The pressure at which the lattice parameter b of Co4Ni3Cu (Pmmm) reaches 3.484 Å, within 0.001 Å, was determined by calculations with LDA in VASP 6.6.1. No runs can be made at settings other than 0, 2, 4 and 6 GPa.

At 0 GPa, the first run gave 3.512 Å.
Because the result so far was too high and pressure usually shortens the lattice parameters, 4 GPa was chosen next. It gave 3.492 Å.
From a straight line through the last two runs, the target is expected at about 5.6 GPa. The closest available setting is 6 GPa, and it gave 3.484 Å.
The tolerance is met by this value, so the search was concluded.

Below, each of the runs is listed in the order in which it was done.

| pressure (GPa) | b (Å) |
|---|---|
| 0 | 3.512 |
| 4 | 3.492 |
| 6 | 3.484 |